### Pressure as a means to set the density of Zr5Si2C3 (R-3m)

At which pressure does the density of Zr5Si2C3 (R-3m) come to 5.93 g/cm³, within 0.02 g/cm³? This is answered with r2SCAN in the unnamed code. The calculations cover only the settings 0, 3, 6 and 12 GPa.

Starting at 0 GPa, the value is 5.83 g/cm³. The result so far is too low. Since pressure raises the density, the next setting is 3 GPa. It gives 5.93 g/cm³. This is within the tolerance. The search ends here.